Target: a minimum direct gap of 3.097 eV ± 0.008 eV for AlInS3 (Cm). The setting varied is strain along [010] under uniaxial stress, and each run is a B3LYP calculation in PySCF. Before these calculations, all geometries had been optimised using PBE+D3(BJ). The available settings are limited to -3, -2, -1 and 0 %.

At 0 %, the starting point, the result is 3.186 eV.

The first run used a setting at one end of the available range, and its value was too high. Only settings on one side therefore remain, and the next is -1 %, which gives 3.163 eV.

A straight line through the last two runs reaches the target at about -3.9 %. The nearest available setting is -3 %, which gives 3.034 eV.

From a linear estimate the target should lie at roughly -2.0 %. The run is made at -2 %, the closest available setting, and returns 3.099 eV.

That lies close enough to 3.097 eV, and the search stops after four runs.